## Finding a target minimum direct gap in crystals that contain yttrium

The task is to find, among 13 crystals that contain yttrium, a crystal with a minimum direct gap of 5.517 eV, give or take 0.100 eV. We compute the candidates one by one with HSE06@PBE in GPAW 26.7.0. The relaxed structures come from PBEsol. The table lists the known mean atomic mass of every candidate.

| candidate | structure | mean atomic mass (u) |
|---|---|---|
| Y2AlGaN4 | Cm | 41.32 |
| KY3TeSeS3 | P-6 | 67.62 |
| Y3AgTeSeS3 | P-6 | 75.26 |
| YBi2O4F | P4/mmm | 73.73 |
| Ba2YTaO6 | Fm-3m | 64.05 |
| Rb2YTe2F | Cmmm | 89.01 |
| Y2TaNbO8 | P-4m2 | 48.30 |
| YBO3 | cubic perovskite | 29.54 |
| Y8Te3SO8 | P4/mmm | 62.70 |
| Y3InN4 | Cmmm | 54.70 |
| LuYO3 | P6_3/mmc | 62.37 |
| Y3AlO6 | Cm | 38.97 |
| Y2TeO2 | I4/mmm | 67.48 |

Earlier results show a trend for crystals that contain yttrium. A higher mean atomic mass usually comes with a smaller minimum direct gap. We choose candidates with this in mind.

For Rb2YTe2F, the first candidate, the minimum direct gap is 2.197 eV.

That falls short. A lower mean atomic mass should help, so we take Y3InN4 with 54.70 u. It yields 2.050 eV.

The result for Y3InN4 moved away from the target, against the rule of thumb. So the mean atomic mass is not all that counts. We continue. Since the result is too low, the next candidate has a lower mean atomic mass: YBO3, at 29.54 u, giving 5.497 eV.

This crystal fits, and the search is done after three runs.